The aim is to find the biaxial strain in its plane that brings the minimum optical phonon frequency of P (single layer) to 115.7 cm⁻¹ within 2.0 cm⁻¹, using vdW-DF-C09 calculations performed in SIESTA. The available runs are restricted to the settings -1.6, -0.8, 0, +0.8 and +1.6 %.

Starting at +0.8 %, the calculation returns 118.7 cm⁻¹. The value is too high, but one run alone does not indicate the direction of change, so a second run follows at +1.6 %, giving 124.9 cm⁻¹. The last step led away from the target, so the search turns to the other side, at 0 %, which yields 111.2 cm⁻¹. The results for 0 % and +0.8 % enclose the target of 115.7 cm⁻¹, but both miss it by more than the tolerance, and no other setting lies between them. The best available result is 118.7 cm⁻¹, for +0.8 %. A linear estimate puts the target at about +0.48 %.

A record of all runs, in the sequence performed, is given in the table below.

```
strain (%)	min. optical phonon at Γ (cm⁻¹)
0.8	118.7
1.6	124.9
0	111.2
```